### Setting the biaxial strain in the (11-20) plane to reach a target in-plane stress in SiC (wurtzite)

The aim was an in-plane stress of 5.440 GPa for SiC (wurtzite), within 1.000 GPa, by varying the biaxial strain in the (11-20) plane. Calculations used MACE-MPA-0 in MACE. Only -2, -1, +1 and +2 % are available as settings for the runs.

We started at -1 %. This gives -5.469 GPa. It is known that more stretching needs more tensile stress. The result so far was too low, so the next setting was +2 %. This gave 10.042 GPa. From a straight line through the last two results, the target lies at about +1.1 %. At +1 %, the closest setting, the value is 5.144 GPa. The search stops here, since the result matches 5.440 GPa within the tolerance.